Take AlCuO2 (P6_3/mmc). Which pressure gives it a band gap of 2.04 eV, to within 0.01 eV? We'll find out by running PBE+D3 in Quantum ESPRESSO 7.5. The choices are 0, 5, 10 and 15 GPa. Those are the only settings we can run.

First run: 0 GPa. Result: 1.86 eV. The first run used the extreme setting. Its value came out too low. That leaves one direction. We try 10 GPa and get 2.04 eV. That is within the tolerance. We stop here.